### Dependence of the band gap of AlGaO3 (Cm) on biaxial strain in the (001) plane

This section determines, by mBJ calculations in VASP 6.6.1, the biaxial strain in the (001) plane for which the band gap of AlGaO3 (Cm) is 5.172 eV, within 0.010 eV. The structures used here had been relaxed previously with a separate method, PBE. The setting can take only the values -3, -2, -1 and 0 %, and no others are available for calculation.

At 0 %, the first run yields 4.966 eV. The value from the first run was too low, and that run already used an extreme setting. So the search can only go one way. -2 % comes next and gives 5.126 eV.

Drawing a straight line through the two latest results gives about -2.6 % for the target. The run is made at -3 %, the nearest available setting, and yields 5.175 eV. As this is within the tolerance of the target value, no further runs were made. The search required three runs.